We want to find the pressure at which the lattice parameter a of NbSiC2 (P6_3mc) comes to 3.18 Å, to within 0.01 Å, using PBEsol calculations in VASP. The calculations can be done at 0, 5, 10 and 20 GPa and at no other settings.

The search begins at 0 GPa, with a result of 3.20 Å.
Our current value was too high. Physics helps here: pressure usually shortens the lattice parameters. That fixes the side of the next setting, 5 GPa, and the run there gave 3.18 Å.
With 3.18 Å at 5 GPa, the target is reached, and the search is complete after two runs.